Our aim is a crystal with a band gap of 2.25 eV, within 0.20 eV, among 12 crystals that contain sodium. We calculate candidates one after the other with LDA in GPAW 26.7.0. The candidates and their mean nearest-neighbour distances, known from earlier calculations, appear in the table.

\begin{tabular}{lrr}
\hline
candidate & structure & mean nearest-neighbour distance (Å) \\
\hline
NaTiS2 & R-3m & 2.51 \\
NaScO2 & R-3m & 2.17 \\
NaGaF4 & R-3m & 2.02 \\
NaTaS3 & cubic perovskite & 2.57 \\
NaLaO2 & R-3m & 2.45 \\
NaF & zinc blende & 2.15 \\
NaCuTe & P4/nmm & 2.79 \\
NaAg2PS4 & P-42\_1m & 2.23 \\
NaTlO2 & R-3m & 2.31 \\
Na3As & P6\_3/mmc & 2.89 \\
Na2O & rutile & 2.24 \\
NaSn3 & Cu3Au type & 3.26 \\
\hline
\end{tabular}

Earlier results for crystals that contain sodium show that those with a larger mean nearest-neighbour distance mostly have a smaller band gap, and this guides the choice.

1. The first candidate is NaScO2, and its band gap comes out at 4.02 eV.
2. We are above the target and move to a larger mean nearest-neighbour distance: NaTiS2, at 2.51 Å, yields 0.00 eV.
3. A linear estimate from the last two results suggests a mean nearest-neighbour distance of roughly 2.32 Å. The closest remaining candidate is NaTlO2, with 2.31 Å, whose calculation yielded 0.75 eV.
4. The result is too low, so we move to a crystal with a smaller mean nearest-neighbour distance: NaAg2PS4, with 2.23 Å. It gives 1.26 eV.

This report ends the search with no match. The results and the search rule narrow the mean nearest-neighbour distance of the wanted crystal to a range from 2.17 Å to 2.23 Å. The candidates we have not yet tried all lie outside that range. Of the results we have, NaAg2PS4's 1.26 eV comes closest.